We want to find the strain along [100] under uniaxial stress at which the mean nearest-neighbour distance of LiCoF4 (P2_1/c) reaches 1.9156 Å, within 0.0006 Å. To answer this, we run PBE calculations in VASP 6.6.1. Calculations can be run only at the settings -2, -1, 0, +1 and +2 %.

We start with 0 % and obtain 1.9239 Å. The result is too high. Physics helps with the next choice here: stretching a crystal usually moves its atoms apart. Following this, we move to -1 %, which gives 1.9205 Å. A linear estimate from the last two runs points to about -2.4 %. The nearest setting we can use is -2 %, and it gives 1.9159 Å. The result is within the tolerance of the target value, so no further runs are needed. In total the search took three runs.